Finding the pressure at which LaOs4As12 (Im-3) reaches a set mean nearest-neighbour distance

Aim: find the pressure at which the mean nearest-neighbour distance of LaOs4As12 (Im-3) reaches 2.469 Å, within 0.002 Å. Calculations with PBEsol in VASP answer this. The choice of setting is limited to 0, 3, 6 and 9 GPa.

At 0 GPa, the first run gives 2.496 Å.

The value is too high. We know that pressure usually brings the atoms closer together. So we move to 6 GPa. The result is 2.470 Å.

This is close enough. The search stops.